**Which strain along [100] under uniaxial stress gives SiGe3O8 (C2/m) the minimum direct gap we want?**

At which strain along [100] under uniaxial stress does the minimum direct gap of SiGe3O8 (C2/m) reach 2.414 eV, within 0.006 eV? I answer this with PBEsol calculations in ABINIT. I can only run the calculations at -2.4, -1.6, -0.8 and 0 %, so the answer must be picked from these settings.

Starting at 0 %, I obtain 2.288 eV. Because the first setting was already the last one available in its direction, a value that is too low leaves me with one side to search. I pick −1.6 % and obtain 2.359 eV. The linear estimate from the last two runs is about −2.84 %. I use −2.4 %, the nearest available setting, which gives 2.416 eV. That is close enough to 2.414 eV, and the search ends.